# Matching a desired density of states near the Fermi level within crystals of space group Pm that contain germanium

The aim is to find, among 9 crystals of space group Pm that contain germanium, a crystal whose density of states near the Fermi level is 0.569 states/eV per atom within 0.010 states/eV per atom. Each candidate is calculated in turn with PBE in GPAW.

The table below gives the mean nearest-neighbour distance of each candidate. All values come from earlier calculations.

| candidate | mean nearest-neighbour distance (Å) |
|---|---|
| Pd2Pt2Si3Ge | 2.4550 |
| Si3Ge4C | 2.2121 |
| Pd2Pt2SiGe3 | 2.4841 |
| HfNb3Si3Ge | 2.5508 |
| CoPt3Ge4 | 2.4541 |
| HfSiGe2 | 2.5349 |
| ZrPd3Si2Ge2 | 2.5504 |
| Hf2V2Si3Ge | 2.5169 |
| Hf2TiSi4Ge | 2.5164 |

Among crystals of space group Pm that contain germanium, a larger mean nearest-neighbour distance mostly goes with a higher density of states near the Fermi level. This is known from earlier results. We use it to choose the next candidate. The search starts with ZrPd3Si2Ge2, which gives 0.497 states/eV per atom. The value lies below the target. The next choice is HfNb3Si3Ge, with a larger mean nearest-neighbour distance of 2.5508 Å. It gives 0.572 states/eV per atom. This value is within the tolerance. The search ends with this crystal, after two runs.